At which biaxial strain in the (111) plane does the density of BeSe (zinc blende) hit 4.53 g/cm³, within 0.01 g/cm³? We find out by running GFN1-xTB calculations in tblite 0.8.0. The settings available for runs are -3, -2, -1 and 0 %, and only those.

We start at 0 % and get 4.29 g/cm³.
So far the result is too low. We know that stretching a crystal usually lowers its density, so that points to −2 % as the next setting. It gives 4.44 g/cm³.
The straight line through the two most recent runs hits the target around −3.2 %. At −3 %, the nearest available setting, we get 4.52 g/cm³.
That result is within the tolerance, which wraps up the search after three runs.